The target is a formation energy of -2.215 eV/atom, with a tolerance of 0.100 eV/atom. There are 12 crystals of space group C2 to choose from. We calculate them one at a time, with r2SCAN in VASP. Before we start, let us look at what is known. Earlier calculations provide the mean nearest-neighbour distance of each candidate. The table lists them.

| candidate | mean nearest-neighbour distance (Å) |
|---|---|
| Sc3Ga2InN6 | 2.18 |
| CdCu2GeSe2S2 | 2.34 |
| Ta2Pb3O8 | 1.99 |
| Zr2Si3Ge | 2.67 |
| Mg4Hg2Te4SeS | 2.67 |
| Al8Sb4As3P | 2.49 |
| RuMo | 2.63 |
| HfTiSi3Ge | 2.60 |
| Sc2In2P3F3 | 2.26 |
| Lu2TaNbO8 | 1.95 |
| HfWO5 | 1.90 |
| Zn2Pb2As3P | 2.47 |

For crystals of space group C2, a larger mean nearest-neighbour distance mostly goes with a higher formation energy. Earlier results show this. It helps us pick the next candidate.

First we calculate Al8Sb4As3P. The result is -0.432 eV/atom.

The value lies above the target. The next candidate should have a smaller mean nearest-neighbour distance. Ta2Pb3O8 has 1.99 Å, and it gives -2.224 eV/atom.

This crystal is the one we wanted. The search ends after two runs.